We searched 14 crystals of three elements for an effective hole mass of 0.71 mₑ (tolerance 0.09 mₑ), calculating one candidate after another with PBE in SIESTA. The geometries used here come from an earlier relaxation with LDA.

For each candidate, the minimum direct gap from earlier calculations is as follows:

| candidate | minimum direct gap (eV) |
|---|---|
| LuTaO4 (Pc) | 3.626 |
| TiGe3C4 (P3m1) | 1.512 |
| HgPbS2 (R3m) | 1.292 |
| Sr3Ca2O5 (C2/m) | 3.436 |
| GaAlSb2 (Cm) | 0.634 |
| ScAlO3 (R3c) | 4.947 |
| ZrSi5N8 (Pm) | 2.768 |
| MgZnO2 (P3m1) | 1.821 |
| Si4SnC5 (R3m) | 2.068 |
| Ta3NbO10 (Pm) | 2.800 |
| MgPbS2 (R3m) | 1.716 |
| WAs2O7 (P2_1/c) | 2.763 |
| ZnCd6S7 (I-4m2) | 1.507 |
| Mg7ZnO8 (Cmmm) | 4.406 |

Going by earlier results for crystals of three elements, candidates with a larger minimum direct gap should mostly have a larger effective hole mass, so the choice is made on that basis. The first candidate is Sr3Ca2O5, with an effective hole mass of 0.81 mₑ. Above the target, hence a smaller minimum direct gap: Ta3NbO10, with 2.800 eV, gives 4.83 mₑ. The rule of thumb fails for Ta3NbO10, whose result moved away from the target. Clearly the minimum direct gap is not the whole story, and the search continues. A smaller minimum direct gap should lower the result, so GaAlSb2 (0.634 eV) is calculated next, giving 0.14 mₑ. Linearly, the target should lie at a minimum direct gap of about 0.897 eV. The nearest remaining crystal is HgPbS2 (1.292 eV), which gives 0.66 mₑ. HgPbS2 gives 0.66 mₑ, close enough to 0.71 mₑ.